# MnNiSi (P6_3/mmc): choosing the pressure to reach a target maximum atomic spin moment

The target is a maximum atomic spin moment of 2.275 μB for MnNiSi (P6_3/mmc), with a tolerance of 0.006 μB. We vary the pressure and calculate each setting with PBEsol in VASP 6.6.1. Only the settings 0, 1.5, 3 and 6 GPa can be computed, and the search is restricted to these values.

We start at 6 GPa and obtain 2.146 μB.

Since the first run, at the very edge of the range, fell short of the target, the search could only move one way. The run at 1.5 GPa followed and returned 2.243 μB.

A linear estimate from the last two runs puts the target near 0.0 GPa. We run at 0 GPa, the closest setting available, and get 2.274 μB.

This meets the target of 2.275 μB within the tolerance, so no further runs are needed.